Problem: 14 crystals of three elements are candidates for a maximum zone-centre phonon frequency without LO shift of 174.97 cm⁻¹, within 20.00 cm⁻¹. We calculate them one by one with PET-OMat-S in UPET. Below, mean nearest-neighbour distance for each candidate, taken from earlier calculations.

```
candidate  structure  mean nearest-neighbour distance (Å)
NiHS2           Cmcm                               1.9416
Hf2TiMo      Heusler                               2.9105
Ta3SiGe5          C2                               2.6466
In3SbP2         P3m1                               2.6417
BeFeCo2       P4/mmm                               2.3605
Ge6Te5Se          Cm                               2.7900
AlAuTe2        I-42d                               2.6949
Ni3PdSi8        Cmmm                               2.3670
Ge2Sn5C3         R3m                               2.3797
TiWSe2         P-3m1                               2.5901
MgCoO2        P4/mmm                               1.9882
Ti3Ru7W3         R3m                               2.5948
NiRhRu          I4mm                               2.5967
AlCo2Cu2      I4/mmm                               2.4540
```

Use the trend found earlier for crystals of three elements: a larger mean nearest-neighbour distance mostly means a lower maximum zone-centre phonon frequency without LO shift.

1. First, NiRhRu. Its maximum zone-centre phonon frequency without LO shift comes out as 252.30 cm⁻¹.
2. To bring the value down, we choose a larger mean nearest-neighbour distance. AlAuTe2 has 2.6949 Å and gives 291.66 cm⁻¹.
3. With AlAuTe2, the result departs from the target despite the rule of thumb. Mean nearest-neighbour distance is therefore not everything, and we proceed. Since the value is too high, Ge6Te5Se follows, its mean nearest-neighbour distance being larger at 2.7900 Å. It yields 184.89 cm⁻¹.

Its value matches 174.97 cm⁻¹ within the tolerance, so this is the crystal looked for.